Here is a search problem. Which of these 12 crystals that contain tungsten has a formation energy of −0.4945 eV/atom to within 0.0400 eV/atom? We answer it with VASP 6.6.1 at the PBE+D3(BJ) level, one candidate after another.

For each candidate, the mean nearest-neighbour distance is known from earlier calculations and is shown in the table.

| candidate | structure | mean nearest-neighbour distance (Å) |
|---|---|---|
| TiWSe2S2 | P-6m2 | 2.4765 |
| NbWP2Cl2 | P-6m2 | 2.5515 |
| VWMo2Se8 | Pm | 2.5185 |
| NbW3Te2Se6 | P3m1 | 2.5841 |
| HfWSi2O8 | C2/m | 1.7754 |
| HfTaW2S8 | P-6m2 | 2.4547 |
| TaW2SnS8 | Pmm2 | 2.4518 |
| WSnS4 | P-6m2 | 2.5003 |
| TaW3Te5Se3 | Pm | 2.6442 |
| Re3WSe4S4 | P-6m2 | 2.4681 |
| W4Te5Se3 | Pm | 2.6632 |
| W2Mo2Se5S3 | Pm | 2.4553 |

Earlier results for crystals that contain tungsten show that those with a larger mean nearest-neighbour distance mostly have a higher formation energy. We use this to guide the choice.

First up is HfTaW2S8, with a result of −1.0827 eV/atom.

This is too low, so a crystal with a larger mean nearest-neighbour distance is chosen next: W4Te5Se3, with a mean nearest-neighbour distance of 2.6632 Å. It gives −0.1901 eV/atom.

A linear estimate from the last two results suggests a mean nearest-neighbour distance of roughly 2.5921 Å. We take NbW3Te2Se6, whose mean nearest-neighbour distance of 2.5841 Å is nearest, and get −0.4869 eV/atom.

This is within the tolerance. The answer is NbW3Te2Se6, with −0.4869 eV/atom, found after three runs.